**Controlling the maximum zone-centre phonon frequency without LO shift of Ta3Mo (P4/mmm) by biaxial strain in the (001) plane**

The question is at which biaxial strain in the (001) plane the maximum zone-centre phonon frequency without LO shift of Ta3Mo (P4/mmm) reaches 207.5 cm⁻¹, within 0.3 cm⁻¹. Calculations with LDA in VASP 6.6.1 answer it. Calculations are available only at -2.25, -1.5, -0.75 and 0 %, so the answer must be chosen from these settings.

A first calculation at 0 % yields 205.9 cm⁻¹. The value from the first run, made at a limiting setting, falls below the target. The search therefore continues on the only side left, where -0.75 % gives 206.6 cm⁻¹. A linear estimate places the target at about -1.71 %. At -1.5 %, the nearest available setting, the result is 207.4 cm⁻¹. The target of 207.5 cm⁻¹ is thereby reached within the tolerance, after three runs in total.